Calculations with CHGNet 0.3.0 in the chgnet package were run for Rh (fcc) to find the pressure giving a lattice parameter a of 3.812 Å, within 0.002 Å. Only the settings 0, 2.5, 5, 7.5 and 10 GPa were accessible to the calculations.

The first run, at 0 GPa, gave 3.847 Å. So far the value had been too high. It is established that pressure usually shortens the lattice parameters, so 5 GPa was chosen for the next run, and it gave 3.823 Å. Drawing a straight line through the last two results gave about 7.3 GPa for the target. The run at 7.5 GPa, the nearest possible setting, gave 3.812 Å. This met the requirement, and no further runs were made.